At which pressure does the band gap of Mg2SiSnN4 (I-4) reach 2.197 eV, within 0.010 eV? This is determined here through PBEsol calculations in Quantum ESPRESSO. The runs were restricted to 0, 2, 4 and 8 GPa, and no other settings can be evaluated.

The search begins at 0 GPa, which gives 2.124 eV. An extreme setting was used for the first run, and the resulting value fell short of the target. The remaining settings all lie on one side of it. Of these, 2 GPa came next and gave 2.194 eV. This meets the target within the tolerance. The search concludes after two runs.